Maximum gap near the Fermi level of point defects in crystals that contain sulfur: locating a target value

Task: find, among 12 point defects in crystals that contain sulfur, a crystal whose maximum gap near the Fermi level is 1.125 eV (tolerance 0.050 eV). Method: PBEsol, program: Quantum ESPRESSO 7.5, one candidate per run. The following table lists the distance to the site's neighbours of each candidate, known from earlier calculations.

| candidate | crystal structure | defect | mean distance to neighbours (Å) |
|---|---|---|---|
| CdS | zinc blende | Cl-doped, cell of 32 atoms | 2.76 |
| NbReS4 | – | 16.7% Ta, sheet | 2.43 |
| VTl3S4 | I-43m | N-doped, cell of 32 atoms | 1.65 |
| Zn5CdS6 | P3m1 | P-doped, cell of 36 atoms | 2.34 |
| NbCu3S4 | P-43m | 25% P | 2.32 |
| ZnS | R3m | 20% Ga | 2.36 |
| Cd4TeS3 | P-43m | P-doped, cell of 32 atoms | 2.50 |
| ZnCd3Se2S2 | P3m1 | I-doped, cell of 32 atoms | 2.94 |
| LiNbS3 | R-3 | Cd-doped, cell of 30 atoms | 2.66 |
| Cd2SeS | P-4m2 | P-doped, +3% biaxial strain in the (001) plane, cell of 32 atoms | 2.50 |
| Cu2GePbS4 | I-4 | 25% Pt, −1.2% biaxial strain in the (001) plane | 2.45 |
| BeCd3SeS3 | R3m | As-doped, cell of 32 atoms | 2.24 |

For point defects in crystals that contain sulfur, earlier results indicate that the maximum gap near the Fermi level is mostly smaller where the distance to the site's neighbours is larger. The choice of candidates follows this trend.

1. We start with Cl-doped CdS. The result is 0.930 eV.
2. The last result is too low, so the next candidate has a smaller distance to the site's neighbours: Cd-doped LiNbS3, with 2.66 Å. It gives 0.680 eV.
3. Cd-doped LiNbS3 breaks the rule of thumb: its result is further from the target. Other factors than the distance to the site's neighbours matter here. The search continues. To raise the result, ZnS with 20% Ga is taken next, with a smaller distance to the site's neighbours of 2.36 Å. It gives 1.125 eV.

The result is within the tolerance, so this is the crystal that was looked for.